Target: mean nearest-neighbour distance = 2.38 Å ± 0.02 Å. Candidates: 11 crystals of two elements. Method: MACE-MPA-0 in MACE, one candidate per run. The following table gives the known mean atomic mass of all candidates.

```
candidate           mean atomic mass (u)
TiSi (Cmmm)                        37.98
NiPt3 (Cu3Au type)                160.98
CrRe2 (P-3m1)                     141.47
Ge9Pb (R3m)                        86.09
NdB6 (Pm-3m)                       29.87
NbW (Cmm2)                        138.37
Zr2Cu (I4/mmm)                     82.00
GaP (zinc blende)                  50.35
SrI2 (fluorite)                   113.81
Si7Sn (Cm)                         39.41
RhRu (WC type)                    101.99
```

Among crystals of two elements, a higher mean atomic mass has in earlier results mostly gone with a larger mean nearest-neighbour distance. The choice of candidates follows this rule.

Run 1: NiPt3, 2.74 Å. Too high. Next: SrI2, with a lower mean atomic mass (113.81 u). Result: 3.49 Å. The result for SrI2 moved away from the target, contrary to the rule of thumb, so the mean atomic mass does not determine the outcome alone. The search continues. Since the value lies above the target, NdB6 is chosen for its lower mean atomic mass of 29.87 u. It yields 1.86 Å. A linear estimate gives about 56.65 u for the mean atomic mass required. Among the candidates not yet calculated, GaP is closest at 50.35 u. Its result is 2.38 Å. This is the crystal sought. The search is complete after four runs.